### Looking through crystals of space group P-4m2 that contain germanium for a given density

Using PBEsol in Quantum ESPRESSO, we calculate the density of 11 crystals of space group P-4m2 that contain germanium one by one until a value of 2.643 g/cm³, within 0.300 g/cm³, is found.

As a guide, the following table lists the known mean atomic mass of each candidate.

| candidate | mean atomic mass (u) |
|---|---|
| TiGeO4 | 31 |
| Hf2SiGeSe2 | 103 |
| Li2Al2SiGe | 28 |
| Hf4Si2GeSnO16 | 51 |
| Zr2TaGeO8 | 47 |
| GeSnC2 | 54 |
| Hf2SiGeTe2 | 119 |
| Ti3GeO8 | 29 |
| V2Co2SiGe | 53 |
| ZrHfGe2O8 | 45 |
| MgGeP2 | 40 |

We know from earlier results that, within crystals of space group P-4m2 that contain germanium, a higher mean atomic mass usually comes with a higher density, and we let this guide the choice.

Our first calculation is for TiGeO4, and the result is 5.282 g/cm³.

This is too high, so the next candidate should have a lower mean atomic mass. We take Li2Al2SiGe, with a mean atomic mass of 28 u, and obtain 2.693 g/cm³.

This is close enough to the target of 2.643 g/cm³, so this is the crystal we set out to find.